Crystals of three elements with a desired band gap

Among 14 crystals of three elements, we seek one with a band gap of 5.88 eV ± 0.20 eV, computing candidates in turn with PBEsol using the unnamed plane-wave code.

Previously calculated volumes per atom of the candidates are given below.

```
candidate	structure	volume per atom (Å³)
GeSb2Te4	R3m	29.90
MgSnO3	R-3	11.35
Y3Te2Se	P-3m1	26.37
ScAl7N8	Cm	10.89
NaNbO3	cubic perovskite	12.27
GaInAs2	P-4m2	25.35
Sr2AlPd2	I4/mmm	25.74
Ga3Au10Sn3	P1	19.13
NaAuO2	C2/m	13.42
Ti2InC	P6_3/mmc	14.67
AlBO3	R-3c	7.94
NaOH	P2_1/m	10.41
Ca3BiN	Pm-3m	22.73
BaTiO3	cubic perovskite	12.51
```

Guided by earlier results, in which crystals of three elements with a larger volume per atom mostly show a smaller band gap, the search proceeds accordingly. The first candidate, Sr2AlPd2, gives 0.00 eV. Too low. A smaller volume per atom is needed, so AlBO3 (volume per atom 7.94 Å³) is calculated, giving 5.80 eV. With this result, the crystal matching 5.88 eV is found.